We search 9 crystals of space group Aem2 for one with a formation energy of -0.0400 eV/atom, allowing 0.0070 eV/atom either way. Each candidate is calculated on its own, with PBEsol in GPAW 26.7.0. Before we start, the table shows the known mean atomic mass of every candidate.

| candidate | mean atomic mass (u) |
|---|---|
| CdAg2SiSe4 | 84.0 |
| GaAgTeS | 84.3 |
| ZnAg2SnS4 | 66.0 |
| GaCuTeS | 73.2 |
| Cd2GeSnAs4 | 89.5 |
| GaAuTeS | 106.6 |
| Al4SbAs2P | 51.3 |
| CaZrTiPbO6 | 48.2 |
| WMoSi2Ge2 | 80.2 |

We can use a trend seen in earlier results for crystals of space group Aem2. Those with a higher mean atomic mass mostly have a higher formation energy, which tells us where to look.

1. For GaAgTeS, the first one we try, the formation energy is -0.3102 eV/atom.
2. We are below the target, which points to a higher mean atomic mass. The next candidate is Cd2GeSnAs4, with a mean atomic mass of 89.5 u, and it gives -0.0384 eV/atom.

So this is the crystal we were looking for, and the search stops here after two runs.